In this exercise, the band gap of 11 crystals of space group R-3 that contain oxygen is calculated candidate by candidate with PBE in ABINIT 10.8.3, until one is found at 2.664 eV within 0.080 eV. For each candidate, the formation energy has already been calculated. The table gives these values.

```
candidate  formation energy (eV/atom)
Cs2SnH6O6                     -1.2975
HfTeH2O6                      -1.3963
Al2O3                         -2.9158
KSbO3                         -1.5567
Li6WO6                        -2.0905
HfMoH2O6                      -1.7717
LiNbO3                        -2.5401
ZnGeO3                        -1.5227
ScGaO3                        -2.6119
LiAsO3                        -1.5328
Ba2TaBiO6                     -2.5211
```

Since earlier results for crystals of space group R-3 that contain oxygen show that a higher formation energy mostly accompanies a smaller band gap, we let the formation energy guide the choice.

1. Starting with ZnGeO3, we obtain 2.244 eV.
2. This is too low, so a crystal with a lower formation energy is taken next: HfMoH2O6, with a formation energy of -1.7717 eV/atom. It gives 1.532 eV.
3. The result for HfMoH2O6 does not follow the expected tendency, moving away from the target. We conclude that the formation energy is not all that counts and carry on. As the result is too low, we proceed to Ba2TaBiO6, whose formation energy of -2.5211 eV/atom is lower. The calculation gives 2.652 eV.

The result matches the target of 2.664 eV within the tolerance, so this is the crystal we were looking for.